I am searching 13 films that contain arsenic for an electron affinity of 4.464 eV, within 0.040 eV, calculating one candidate at a time with PBEsol in VASP 6.6.1. Earlier calculations give the following band gaps for the candidates:

| candidate | crystal structure | film | band gap (eV) |
|---|---|---|---|
| In5As2P3(110) | – | 10 Å, As at the surface | 0.9 |
| In4AsP2N(11-20) | R3m | 6.1 Å | 0.6 |
| Ga2SbAs(11-20) | R3m | 6.3 Å | 0.0 |
| Al3SbAs2(11-20) | P3m1 | 8.3 Å | 0.8 |
| Ga4InAs2P3(11-20) | R3m | 4.0 Å | 1.7 |
| MgCdAsCl(11-20) | P3m1 | 4.4 Å | 1.3 |
| Ga3In3As5N(100) | – | 12 Å, N at the surface | 0.6 |
| Al2GaAs2P(100) | Imm2 | 5.9 Å | 0.2 |
| RbAsF6(11-20) | R-3 | 7.6 Å | 5.4 |
| Al2GaAs3(100) | I-4m2 | 10.0 Å | 0.7 |
| Ga3AsP2(11-20) | P3m1 | 7.8 Å | 1.0 |
| In5As3P2(11-20) | R3m | 4.2 Å | 1.6 |
| Al2BAs3(11-20) | P3m1 | 7.6 Å | 0.8 |

Earlier results for films that contain arsenic show that those with a larger band gap mostly have a smaller electron affinity. I use this to choose the next candidate.

I started with In5As3P2(11-20) and got 3.634 eV. That falls short, so I went to a smaller band gap with Ga2SbAs(11-20) (0.0 eV): 4.772 eV. That is too high, so next is a crystal with a larger band gap: Ga3AsP2(11-20), at 1.0 eV. It gives 4.176 eV. The result is below the target, so I picked Al2GaAs2P(100), with a smaller band gap of 0.2 eV. Result: 5.113 eV. To bring the value down I chose In5As2P3(110), whose band gap of 0.9 eV is larger. Its result is 4.074 eV. Too low. I moved to In4AsP2N(11-20), whose band gap is smaller (0.6 eV), and got 4.480 eV. This is within tolerance, so the search ends here after six runs.